### The maximum zone-centre phonon frequency without LO shift of crystals that contain zinc and the search for a match

Can one of 12 crystals that contain zinc reach a maximum zone-centre phonon frequency without LO shift of 154.5 cm⁻¹? A match within 10.0 cm⁻¹ counts. We test candidates one after another with r2SCAN, run in the unnamed code.

Earlier calculations supply one number per candidate: its volume per atom. The table gives these numbers.

```
candidate          structure  volume per atom (Å³)
Zn6SeS5                 P3m1                 20.10
Zn3Be2SeS4             I-4m2                 18.01
NaScZn4As4              P2/m                 19.50
Zn2CdHgS4               P3m1                 22.52
Zn2TeSe                  R3m                 25.62
ZnCd               CsCl type                 18.31
Zn2HgTe3              P6_3mc                 30.80
ZnTlF3      cubic perovskite                 14.00
Th2Zn                 I4/mcm                 26.91
ZnCu2SiS4                I-4                 17.92
V2Zn5Pt                 C222                 14.20
Zn2Si           antifluorite                 16.60
```

Earlier results give a useful hint, at least for crystals that contain zinc. The volumes per atom and maximum zone-centre phonon frequencies without LO shift mostly move in opposite directions. So a candidate with a larger volume per atom likely has a lower maximum zone-centre phonon frequency without LO shift.

First up is Zn3Be2SeS4, with a maximum zone-centre phonon frequency without LO shift of 593.4 cm⁻¹. Too high. Th2Zn has a larger volume per atom, namely 26.91 Å³, so it comes next. It gives 154.6 cm⁻¹. So the search has found its crystal. It took two runs.